### Search among crystals of space group Immm by maximum zone-centre phonon frequency without LO shift

This section searches 9 crystals of space group Immm for one with a maximum zone-centre phonon frequency without LO shift of 188.0 cm⁻¹, within 20.0 cm⁻¹, calculating one candidate at a time with PET-OMat-S in UPET 0.3.1.

From earlier calculations, the volume per atom of every candidate is already known, as listed below.

```
candidate  volume per atom (Å³)
ZrWGe2                    17.72
NbCr4N5                    9.28
Ca2CoO3                   12.53
ZrW2N3                    10.92
AlCo2Rh                   12.40
Ni4Pd                     11.77
SnPb2TeS2                 28.98
Ni3Pd2                    12.74
MoB4                       8.56
```

Guiding the choice is a trend seen in earlier results for crystals of space group Immm: a larger volume per atom mostly goes with a lower maximum zone-centre phonon frequency without LO shift.

A first calculation, for ZrWGe2, yields a maximum zone-centre phonon frequency without LO shift of 257.2 cm⁻¹.

This is too high, so a crystal with a larger volume per atom comes next: SnPb2TeS2, whose volume per atom is 28.98 Å³. It gives 177.3 cm⁻¹.

The target of 188.0 cm⁻¹ is met within the tolerance by this crystal, and no further candidates are needed.